**Locating the share of I replaced by Br at which BiSbI6 (single layer) reaches a target band gap**

Calculations with LDA in GPAW 26.7.0 determine at which share of I replaced by Br the band gap of BiSbI6 (single layer) comes to 2.47 eV within 0.01 eV. Before computing these values, we optimize the structures with PBE. The available settings are limited to 0, 16.7, 66.7, 83.3 and 100 %.

Our starting point is 16.7 %, with a result of 2.27 eV. The result lies below the target, so we probe 83.3 % to see which way the value moves. This run gives 2.40 eV.

We extend the step to 100 %, since the last change is in the right direction but insufficient. The result is 2.47 eV. The result meets the target of 2.47 eV within the tolerance, so the search stops after three runs.